Target: a mean nearest-neighbour distance of 2.516 Å, within 0.040 Å. Candidates: 10 crystals that contain lanthanum. I calculate them one by one with PET-OMat-S, in UPET 0.3.1. The mean atomic mass of each candidate is already known:

| candidate | structure | mean atomic mass (u) |
|---|---|---|
| LaAlFe2O6 | R3 | 37.36 |
| LaZn | CsCl type | 102.14 |
| LaZn2Pt3 | Cmmm | 142.48 |
| LaAl2FeO6 | I-42m | 34.47 |
| LaV2AgO6 | P4/mmm | 44.47 |
| La6In2CN | Fm-3m | 108.91 |
| LaZn3Si2 | P6/mmm | 65.20 |
| CsLaTaFeO6 | F-43m | 60.46 |
| NaLaHf2O6 | Fm-3m | 61.49 |
| La2GaNiSb4 | P-4m2 | 111.66 |

My choice follows earlier results for crystals that contain lanthanum, in which the mean nearest-neighbour distance is mostly larger where the mean atomic mass is higher. First candidate: CsLaTaFeO6. Result: 2.190 Å. Below target. The next choice is LaZn, with a higher mean atomic mass of 102.14 u, giving 3.256 Å. Linear estimate: the target lies near a mean atomic mass of 73.21 u. The closest remaining candidate is LaZn3Si2 (65.20 u), which gives 2.707 Å. The result is above the target, so the next pick has a lower mean atomic mass. That is NaLaHf2O6, with 61.49 u, and it gives 2.223 Å. The search did not find the crystal. I expect its mean atomic mass to be between 61.49 u and 65.20 u, given the results so far and the rule that guided the search. No untried candidate lies in that window. The nearest was LaZn3Si2, at 2.707 Å.